Here's the question. At what pressure does the volume per atom of SiGe2SnO8 (P3) reach 16.8 Å³, within 0.2 Å³? We answer it with PBE calculations in VASP. Runs are possible at 0, 5, 10 and 15 GPa. That's the full list.

First run: 10 GPa. Result: 15.8 Å³. So far the value is too low. We know that pressure lowers the volume per atom. So the next setting is 5 GPa. It gives 16.9 Å³. Close enough to 16.8 Å³. We can stop.